Goal of this workflow: a band gap of 4.171 eV (within 0.008 eV) for BaO2 (Pnma), reached by adjusting the pressure. Each run is an r2SCAN calculation in the unnamed code. Calculations are possible at 0, 1.5, 3 and 4.5 GPa, and at no other settings.

To begin, we calculate at 0 GPa. The result is 4.019 eV.

With the first run at the end of the range already too low, every remaining candidate lies on one side. The workflow picks 3 GPa and obtains 4.120 eV.

The last two results, joined by a straight line, point to about 4.5 GPa. Running at the nearest available setting, 4.5 GPa, gives 4.174 eV.

That is close enough to 4.171 eV, and the search ends after three runs.